## Searching crystals of four elements for a crystal with the wanted volume per atom

Which of 16 crystals of four elements has a volume per atom of 15.466 Å³, to within 0.800 Å³? I answer it with rev-vdW-DF2 in VASP 6.6.1, one candidate after another.

The table below lists the mean atomic mass of each candidate, which is already known.

\begin{tabular}{lr}
\hline
candidate & mean atomic mass (u) \\
\hline
ScInGeTe4 (R3m) & 106 \\
MgTi2GeO6 (R3) & 29 \\
MgGe2SnO4 (Cm) & 44 \\
Ge2BiSb3Te8 (R3m) & 124 \\
Sn2SbS2I3 (Cmc2\_1) & 100 \\
CaZnSn2O4 (P4mm) & 51 \\
Ge5Sn3Se5S3 (Pm) & 76 \\
Li2MgCuF6 (P4/mmm) & 22 \\
CaInH2N (P-6m2) & 34 \\
Ga3B3Sb2N4 (P3m1) & 45 \\
V2WMoO8 (P-6m2) & 42 \\
TaMoSe2S2 (P3m1) & 83 \\
VMoTe3Se (P-3m1) & 101 \\
TiPtSe2S2 (P-3m1) & 78 \\
ScInAsCl (R3m) & 68 \\
ZrPtSe2S2 (Pm) & 85 \\
\hline
\end{tabular}

Among crystals of four elements, a higher mean atomic mass mostly goes with a larger volume per atom, according to earlier results. That guides which candidate I try. First comes MgGe2SnO4. Its volume per atom is 13.911 Å³. Since the result lies below the target, I pick Ga3B3Sb2N4, whose mean atomic mass is higher at 45 u. It gives 14.938 Å³. This lies within the tolerance, so the search ends with this crystal after two runs.